Using PBEsol+DMFT in w2dynamics 1.1.5 on the bands of Quantum ESPRESSO 7.5, we calculate the band gap of 12 crystals that contain oxygen one at a time until one reaches 3.01 eV, within 0.10 eV. All calculations start from crystal structures that were first relaxed with HSE06. DMFT describes the paramagnet at 600 K.

For every candidate, the mean atomic mass is known in advance and is given in the following table.

| candidate | mean atomic mass (u) |
|---|---|
| LiVO3 (R-3) | 21.18 |
| Lu2NiO4 (I4/mmm) | 67.52 |
| SrCrO2 (P4/mmm) | 42.90 |
| MgZrTiO5 (Cmc2_1) | 30.42 |
| Mg4VO5 (I4/m) | 22.82 |
| NaFeAs2O6 (R3) | 32.47 |
| MnSnO3 (R-3) | 44.33 |
| SrNbNO2 (P4mm) | 45.31 |
| Sr2ScRuO6 (Fm-3m) | 41.73 |
| NbAlO4 (C2/m) | 30.65 |
| NiMoO4 (Cmcm) | 36.44 |
| La2TiInO6 (R-3) | 53.65 |

Earlier results for crystals that contain oxygen show that those with a higher mean atomic mass mostly have a smaller band gap. This trend guides the choice among the candidates.

The first candidate is NbAlO4, and its band gap comes out as 4.89 eV.

Since the value is too high, we move to a crystal with a higher mean atomic mass, namely La2TiInO6 at 53.65 u. Its result is 1.09 eV.

Drawing a straight line through the two most recent results, the target corresponds to a mean atomic mass of roughly 42.03 u. Of the candidates left, Sr2ScRuO6 (41.73 u) is nearest, and its result is 1.14 eV.

That falls short of the target, which points to a lower mean atomic mass. The next candidate is NaFeAs2O6 (32.47 u), and it yields 3.07 eV.

Since this result falls within the tolerance, this is the crystal that was sought, found after four runs.